# Finding the pressure that gives Mn3Sn (P6_3/mmc) a target magnetocrystalline anisotropy per volume

Which pressure gives Mn3Sn (P6_3/mmc) a magnetocrystalline anisotropy per volume of -0.72 MJ/m³, within 0.02 MJ/m³? We address this with rVV10 calculations in the unnamed code. Calculations are available only at 0, 2, 4 and 6 GPa.

The first run, at 0 GPa, gives -0.59 MJ/m³. At the edge of the available range, the first setting gives a value above the target. The search is thus restricted to one side. Setting 4 GPa is tried next and yields -0.82 MJ/m³. The last two runs define a straight line. This line meets the target at about 2.3 GPa. We use 2 GPa, the nearest available setting, and obtain -0.71 MJ/m³. This is within the tolerance, so no further run is needed.